### The volume per atom of TaP (I4_1md) as a function of biaxial strain in the (100) plane

The aim was to find the biaxial strain in the (100) plane at which the volume per atom of TaP (I4_1md) came to 15.7 Å³, within 0.1 Å³. The runs used vdW-DF-cx in SIESTA 5.4.2. Only a fixed set of settings was available for the simulations: -3, -1.5, 0, +1.5 and +3 %.

The search began at +3 %, which gave 16.2 Å³.

The value so far was too high. Since stretching a crystal usually gives it more volume, the next run used 0 %, which gave 15.7 Å³.

That settled it. The result lay within the tolerance, and two runs had been enough.